Matching a target density of InCuO2 (R-3m) through adjustment of the biaxial strain in the (11-20) plane

For InCuO2 (R-3m), the biaxial strain in the (11-20) plane is to be found at which the density equals 6.33 g/cm³ within 0.01 g/cm³. To this end, a series of calculations is performed in SIESTA 5.4.2 with PBEsol+D3. Runs were possible at -1.6, -0.8, 0, +0.8 and +1.6 % only, and the discussion below is confined to these settings.

A first run is made at −1.6 %, yielding 6.47 g/cm³. At −0.8 %, the calculation gives 6.42 g/cm³. This setting was selected because the preceding value was too high and because stretching a crystal usually lowers its density. Linear estimation from the two latest runs suggests a setting of about +0.64 %. The nearest available choice, +0.8 %, is calculated next and yields 6.33 g/cm³. With this result, the target of 6.33 g/cm³ is met within the tolerance, and the search concludes after three runs.